We looked for a transverse speed of sound of 3.258 km/s, within 0.050 km/s, among 11 crystals of space group Immm. One candidate at a time was calculated with PBEsol in the unnamed code.

For each candidate, the mean nearest-neighbour distance has been calculated previously. The values are collected below.

| candidate | mean nearest-neighbour distance (Å) |
|---|---|
| Sr2CuO3 | 2.12 |
| Al2InFe3Co6 | 2.42 |
| HfVSn2O8 | 1.99 |
| SrCd2O3 | 2.27 |
| WSn3O8 | 2.01 |
| KAg2Cl3 | 2.70 |
| Sr2MnO3 | 2.11 |
| Zr2HfN3 | 2.25 |
| MnFeNi5Pd | 2.52 |
| Li9BiSb2 | 2.82 |
| Li9Bi2Sb | 2.83 |

Earlier results for crystals of space group Immm show that those with a larger mean nearest-neighbour distance mostly have a lower transverse speed of sound. This trend guides the choice of candidates.

The first candidate was KAg2Cl3, with a transverse speed of sound of 1.240 km/s.

Since the value was below the target, we chose a crystal with a smaller mean nearest-neighbour distance. The choice was HfVSn2O8, at 1.99 Å, which gave 3.623 km/s.

A linear estimate from the last two results places the target near a mean nearest-neighbour distance of 2.10 Å. The closest remaining candidate is Sr2MnO3 (2.11 Å), which gave 3.486 km/s.

A straight line through the last two results puts the target at a mean nearest-neighbour distance of about 2.31 Å. Of the remaining candidates, SrCd2O3 comes nearest, at 2.27 Å, and it gave 2.369 km/s.

Drawing a straight line through the last two results gives a mean nearest-neighbour distance of about 2.14 Å for the target. We chose Sr2CuO3, at 2.12 Å, and obtained 3.263 km/s.

It is therefore the crystal that was looked for. The search required five runs.